### Worked example: which of the crystals that contain oxygen has the wanted volume per atom

Our target is a volume per atom of 14.502 Å³, with a tolerance of 0.300 Å³. The candidates are 11 crystals that contain oxygen. We compute their volumes per atom one by one with PBE in VASP 6.6.1. The table below gives the known mean atomic mass of every candidate.

| candidate | structure | mean atomic mass (u) |
|---|---|---|
| TaNbO5 | Cmcm | 51 |
| Li8WSnO8 | P-1 | 27 |
| Y2SeO2 | I4/mmm | 58 |
| LuYAl2O6 | I-42m | 41 |
| Zn4SO3 | P-43m | 43 |
| Sr3Zr2SnO9 | P4/mmm | 47 |
| GeSnO4 | Pmmm | 43 |
| SiO2 | Pna2_1 | 20 |
| BaNaHfBiO6 | P4/nmm | 64 |
| SrLiNb2O6 | Cmmm | 38 |
| YScAl2O6 | P4/mmm | 28 |

For crystals that contain oxygen, earlier results link the mean atomic mass to the volume per atom. A higher mean atomic mass mostly comes with a larger volume per atom. The search follows this trend. First we take Zn4SO3. Its volume per atom is 14.076 Å³. We are below the target. We therefore move to a higher mean atomic mass. The candidate Sr3Zr2SnO9 has 47 u and gives 14.344 Å³. This lies within the tolerance. The search therefore stops at this crystal.